Calculations with LDA in SIESTA, made one candidate at a time, are used to find which of 14 crystals that contain molybdenum reaches a density of 6.00 g/cm³, within 0.40 g/cm³. For every candidate, the mean atomic mass is known in advance:

| candidate | structure | mean atomic mass (u) |
|---|---|---|
| Nb3Mo | Fm-3m | 93.67 |
| TaWMo | Fmm2 | 153.58 |
| RuMoN2 | R-3m | 56.26 |
| HfTiW2Mo2 | Imm2 | 130.99 |
| CaMoO4 | I4_1/a | 33.34 |
| MoSeS | Pm | 68.99 |
| ZrMoSe4 | P-6m2 | 83.84 |
| W3Mo2 | Fmmm | 148.68 |
| NbMo | CsCl type | 94.43 |
| WMoAs2I2 | P-6m2 | 113.91 |
| HfTi2Mo3N6 | P3m1 | 53.84 |
| Mo2Te3Se | Pm | 108.95 |
| WMo3C4 | P6_3/mmc | 64.97 |
| Ti3Al2Mo3C4 | P-3m1 | 44.45 |

Looking at earlier results for crystals that contain molybdenum, a higher mean atomic mass generally comes with a higher density. This trend, limited to crystals that contain molybdenum, shapes the search.

We start with RuMoN2, which gives 9.77 g/cm³.

Since the value is above the target, a crystal with a lower mean atomic mass comes next. CaMoO4, whose mean atomic mass is 33.34 u, yields 4.56 g/cm³.

A straight line through the last two results puts the target at a mean atomic mass of about 39.67 u. The nearest of the remaining candidates is Ti3Al2Mo3C4, at 44.45 u, and it gives 6.20 g/cm³.

That settles it: this is the crystal that meets the target of 6.00 g/cm³.